Which of 8 crystals of space group P4/mmm that contain oxygen has a degree of spin polarisation near the Fermi level of 55.6 %, within 2.0 %? To answer this, candidates are calculated one after another using LDA in CP2K. Each structure had already been relaxed with PBEsol, and these calculations were performed on the resulting geometries.

The mean atomic mass is already known for every candidate and is listed below.

```
candidate,mean atomic mass (u)
Na5NiSO2,26.4
La2NiGeO6,50.5
La2AlNiO6,45.9
MgFeO2,28.0
La2TiNiO6,48.0
Y2NiSnO6,45.1
MgMnO2,27.8
Fe2SnPbO6,53.4
```

For crystals of space group P4/mmm that contain oxygen, previous results indicate that the degree of spin polarisation near the Fermi level is mostly lower where the mean atomic mass is higher, and the search makes use of this.

A first calculation, for La2AlNiO6, returns 1.0 %.

The result lies below the target. The next choice, MgFeO2, has a lower mean atomic mass of 28.0 u and gives 59.0 %.

The result lies above the target. The next choice, Y2NiSnO6, has a higher mean atomic mass of 45.1 u and gives 15.4 %.

The search ends without a match. Judging by the results so far and the rule used to guide the search, the sought crystal should have a mean atomic mass between 28.0 u and 45.1 u, yet none of the untried candidates falls within that range. The closest result was that of MgFeO2, at 59.0 %.